Here it is shown how one of 13 crystals that contain hafnium can be found with a band gap within 0.200 eV of 4.814 eV. Each calculation is made with rSCAN in VASP and covers a single candidate. The structures were not relaxed in these calculations. They had already been relaxed with r2SCAN.

The mean atomic mass of each candidate is already known and is listed in the following table.

```json
[
  {"candidate": "HfZnCu2S4 (I-42m)", "mean atomic mass (u)": 62.40},
  {"candidate": "Hf6C5 (C2/m)", "mean atomic mass (u)": 102.82},
  {"candidate": "Sr3Hf3In2C2 (P-4m2)", "mean atomic mass (u)": 105.20},
  {"candidate": "HfO2 (Pca2_1)", "mean atomic mass (u)": 70.16},
  {"candidate": "ZrHf2SiO8 (Pm)", "mean atomic mass (u)": 50.36},
  {"candidate": "Hf4ZnCdO10 (Amm2)", "mean atomic mass (u)": 65.73},
  {"candidate": "Hf2Nb2Mo2C5 (Cm)", "mean atomic mass (u)": 72.25},
  {"candidate": "Hf3MoN2 (Imm2)", "mean atomic mass (u)": 109.91},
  {"candidate": "Hf8N5 (P-4m2)", "mean atomic mass (u)": 115.23},
  {"candidate": "HfSnS4 (I-4)", "mean atomic mass (u)": 70.91},
  {"candidate": "Sc4HfSi2GeO14 (Cm)", "mean atomic mass (u)": 32.32},
  {"candidate": "Ba2SrHf2TiO9 (Cmmm)", "mean atomic mass (u)": 60.74},
  {"candidate": "HfPtSn2Se8 (C2/m)", "mean atomic mass (u)": 103.56}
]
```

For crystals that contain hafnium, the mean atomic mass and the band gap have mostly moved in opposite directions in earlier results: a higher mean atomic mass went with a smaller band gap. The next candidate is chosen on this basis.

The search is started with Sr3Hf3In2C2. Its band gap comes out as 0.000 eV. A lower mean atomic mass should bring the value up, so Sc4HfSi2GeO14 is chosen, with 32.32 u. Its result is 4.934 eV. The crystal that was sought has thus been found.